The question was which biaxial strain in the (001) plane brings the band gap of W3MoO12 (P4) to 0.976 eV, give or take 0.030 eV. I answered it with PBE runs in the unnamed plane-wave code. The calculations can only be done at -3, -2, -1 and 0 %, so those are the values to pick from.

I began with a run at 0 %. It came out at 0.460 eV. Since the first setting sits at the edge of the range and fell short, only one direction is open. I ran -1 % next. The result is 0.733 eV.

A straight line through the last two runs reaches the target at about -1.9 %. The nearest available setting is -2 %. It gave 0.968 eV. This lies within the tolerance of the target. The search took three runs.